Which of 12 crystals of three elements has a maximum atomic spin moment of 2.94 μB, within 0.20 μB? This is answered by calculating the maximum atomic spin moment of one candidate at a time, with PBE+U in VASP.

Listed below is the volume per atom for each candidate, known from calculations carried out earlier.

| candidate | volume per atom (Å³) |
|---|---|
| Eu13Mn4Hg7 (R3m) | 32.9 |
| Fe5HgO8 (I-4m2) | 12.0 |
| Eu3Pd6Ge2 (Im-3m) | 20.9 |
| Co3Sn2O8 (P2_1/c) | 12.5 |
| Eu2Zn5Pb (Cmcm) | 23.1 |
| EuAl7Ge3 (R-3c) | 20.1 |
| Ta2Ni4O9 (P-3c1) | 10.9 |
| Sr4Co2O7 (Cmce) | 14.3 |
| Na6MnO4 (P6_3mc) | 14.2 |
| V2CuO4 (P-1) | 11.1 |
| Cr2FeO4 (I4_1md) | 11.1 |
| Eu6Si5C2 (Pmmn) | 24.6 |

Within crystals of three elements, previous results show a link between the two properties: a larger volume per atom mostly means a larger maximum atomic spin moment. The next candidate is chosen with this in mind.

V2CuO4 is calculated first, with a result of 1.85 μB. The last result is too low, so a crystal with a larger volume per atom is next: Na6MnO4, whose volume per atom is 14.2 Å³. It gives 4.47 μB. Drawing a straight line through the last two points gives a volume per atom of roughly 12.4 Å³ for the target, and the nearest remaining candidate, Co3Sn2O8 (12.5 Å³), yields 2.91 μB. This crystal meets the target of 2.94 μB, which ends the search.